### Screening crystals that contain magnesium by band gap

A band gap of 0.88 eV, to within 0.10 eV, is wanted from among 16 crystals that contain magnesium. The band gap is worked out in CP2K with LDA, one crystal at a time. Geometries come from an earlier relaxation with r2SCAN. The mean atomic mass of each candidate is already known and is listed below.

| candidate | mean atomic mass (u) |
|---|---|
| MgZn4S3O2 (Imm2) | 41 |
| MgHgTe2 (R3m) | 120 |
| MgZrTiO5 (Amm2) | 30 |
| MgTe (wurtzite) | 76 |
| MgMn6Ge5Sn (P-6m2) | 64 |
| MgVAsO6 (Cm) | 27 |
| Mg3Cu3P4 (P-43m) | 39 |
| Mg4ScAlO7 (P6_3/mmc) | 22 |
| MgZn4S5 (Imm2) | 45 |
| MgZn3Te2Se2 (Pm) | 79 |
| MgS (P6_3mc) | 28 |
| MgHgTe2 (Fd-3m) | 120 |
| MgHg7O8 (Cm) | 97 |
| MgZnSn2O6 (R3) | 42 |
| Mg3Zn3Cd2O8 (Cm) | 39 |
| MgCdS2 (R3m) | 50 |

In earlier results for crystals that contain magnesium, the band gap was mostly smaller where the mean atomic mass was higher. This rule, limited to crystals that contain magnesium, informs the selection.

First candidate: MgCdS2. It gives 1.57 eV.

Above the target, so the search moves to a higher mean atomic mass. MgTe, with 76 u, gives 2.16 eV.

This breaks the rule of thumb, as MgTe lies further from the target. Mean atomic mass is not everything, so the search carries on. Since the value is too high, MgHgTe2 (R3m) is chosen for its higher mean atomic mass of 120 u. Its result is 0.23 eV.

A straight line through the last two results puts the target at a mean atomic mass of about 105 u. Of those left, MgHg7O8 comes nearest (97 u) and gives 0.18 eV.

For MgHg7O8, the result moved away from the target rather than towards it. Mean atomic mass is therefore not the whole story. The search continues. Since the value is too low, MgZn3Te2Se2 is chosen for its lower mean atomic mass of 79 u. Its result is 0.85 eV.

Having found the crystal that meets the target, the search stops after five runs.